# Matching a target minimum direct gap within a set of crystals of two elements

The task is to find, among 8 crystals of two elements, a crystal with a minimum direct gap of 2.949 eV, within 0.100 eV. Each candidate is calculated in turn with revPBE in Quantum ESPRESSO 7.5.

Here is the volume per atom of each candidate, as found in earlier calculations.

| candidate | structure | volume per atom (Å³) |
|---|---|---|
| CaSe | rock salt | 27.243 |
| SiO2 | P3_221 | 13.815 |
| InP | wurtzite | 26.892 |
| CaO | rock salt | 14.395 |
| BN | wurtzite | 5.999 |
| SrSe | rock salt | 32.151 |
| CaTe | rock salt | 33.707 |
| CaS | rock salt | 23.926 |

We let earlier results for crystals of two elements guide the choice. In those, the ones with a larger volume per atom mostly have a smaller minimum direct gap.

1. We start with SiO2, whose minimum direct gap comes out as 6.164 eV.
2. Since the result is above the target, we pick a crystal with a larger volume per atom, namely CaSe (27.243 Å³). It gives 3.090 eV.
3. Too high. We move to SrSe, whose volume per atom is larger at 32.151 Å³, and get 2.885 eV.

That meets the target of 2.949 eV, and this crystal is the one we were after.